Candidates come from a set of 13 crystals of three elements, and PBE+rVV10L calculations in VASP 6.6.1 give the mean nearest-neighbour distance of each in turn until one reaches 2.4883 Å, within 0.0400 Å. The following table gives the mean atomic mass of the candidates, known before the search.

```
candidate	mean atomic mass (u)
Sr5AlCd4 (P4/mmm)	91.47
Si3Ge4Sn (P-43m)	61.69
Bi2SbTe3 (P3m1)	153.75
TiSnS4 (Imma)	49.14
WMoTe4 (P-6m2)	131.70
ZnSiO3 (R-3)	28.29
LiTaO3 (R-3c)	47.18
HfWO4 (P4/mmm)	71.05
Ta2Ni3Ru3 (Pmmm)	105.15
HfNbC2 (P4/mmm)	73.85
ZrNbC2 (P4/mmm)	52.04
TaMoN2 (Pmm2)	76.23
Ca2TeSe (P4/mmm)	71.68
```

For crystals of three elements, earlier results indicate that the mean atomic mass and the mean nearest-neighbour distance mostly rise together. The search therefore picks candidates by their mean atomic mass. We start with Sr5AlCd4, which gives 3.4649 Å. This is too high, so the next candidate has a lower mean atomic mass: ZnSiO3, at 28.29 u. It gives 1.8293 Å. A linear estimate from the last two results points to a mean atomic mass near 53.75 u. The closest remaining candidate is ZrNbC2, at 52.04 u, and it yields 2.2909 Å. A straight line through the last two results puts the target at a mean atomic mass of about 62.20 u. Of the remaining candidates, Si3Ge4Sn comes nearest (61.69 u) and gives 2.4701 Å. This crystal matches the target of 2.4883 Å, so no further candidate is needed.